We have 14 films with (10-10) faces. We want one with a surface energy of 2.3 J/m², give or take 0.1 J/m². Each candidate is calculated separately with PET-OMAD-S in UPET 0.3.1.

Here is a table of the mean nearest-neighbour distance for all candidates. The values come from earlier calculations.

| candidate | crystal structure | film | mean nearest-neighbour distance (Å) |
|---|---|---|---|
| WMoN2(10-10) | P-3m1 | 7.3 Å | 2.1071 |
| LiAuSn2(10-10) | P-3m1 | 3.7 Å | 2.6896 |
| PdPtSi(10-10) | P-62m | 22.2 Å | 2.4248 |
| HfNbC2(10-10) | R-3m | 4.6 Å | 2.0823 |
| InCuO2(10-10) | R-3m | 4.8 Å | 1.8670 |
| CuAuSn2(10-10) | P-3m1 | 11.0 Å | 2.6398 |
| Ta2NbN3(10-10) | P-62m | 4.4 Å | 2.0811 |
| YTaC2(10-10) | R-3m | 5.6 Å | 2.1101 |
| HfTi2N3(10-10) | P-3m1 | 8.0 Å | 2.0253 |
| AuSn(10-10) | NiAs type | 7.6 Å | 2.7658 |
| KTlCl2(10-10) | P-3m1 | 7.5 Å | 2.9678 |
| ScAl3In2N6(10-10) | P31m | 14.8 Å | 1.9269 |
| VMoC2(10-10) | R-3m | 5.2 Å | 1.9472 |
| Pd2Ge(10-10) | P-62m | 11.6 Å | 2.4920 |

We can use earlier results for films with (10-10) faces. In these, a larger mean nearest-neighbour distance usually comes with a lower surface energy. So the mean nearest-neighbour distance helps us choose.

The search starts at CuAuSn2(10-10). There the surface energy is 0.8 J/m².

The value lies below the target. The next candidate should have a smaller mean nearest-neighbour distance. YTaC2(10-10) has 2.1101 Å, and it gives 3.0 J/m².

The result is above what we want. We turn to PdPtSi(10-10), which has a larger mean nearest-neighbour distance of 2.4248 Å. Its calculation gives 1.8 J/m².

After three runs, the search has not found the crystal it was looking for. The search rule and the results so far both point to a mean nearest-neighbour distance between 2.1101 Å and 2.4248 Å. We checked the remaining candidates against this range. None of them falls inside it. For comparison, the closest result was 1.8 J/m², for PdPtSi(10-10).